Calculations with r2SCAN+rVV10 in VASP are used to find which of 9 crystals that contain carbon has a maximum zone-centre phonon frequency without LO shift of 2379.71 cm⁻¹, within 40.00 cm⁻¹. They are made for one candidate at a time. Earlier calculations give the mean nearest-neighbour distance of every candidate. These values are collected in the following table.

```
candidate	mean nearest-neighbour distance (Å)
NbSiC2 (R3m)	1.7700
SiSnC2 (R3m)	1.8225
CO2 (rutile)	1.1674
HfC (rock salt)	2.3138
Se2C (rutile)	1.6944
TiSiC2 (P-4m2)	1.9388
ZrC (rock salt)	2.3528
PtSiSnC (R3m)	2.0929
TaSiC2 (R3m)	1.7777
```

Within crystals that contain carbon, earlier results show a larger mean nearest-neighbour distance mostly paired with a lower maximum zone-centre phonon frequency without LO shift, and this is what guides the choice here.

Starting with TiSiC2, we find a maximum zone-centre phonon frequency without LO shift of 778.31 cm⁻¹. To bring the value up, we move to a smaller mean nearest-neighbour distance and take CO2, at 1.1674 Å. The calculation gives 2388.76 cm⁻¹. The result meets the target of 2379.71 cm⁻¹ within the tolerance, and this crystal is the one sought.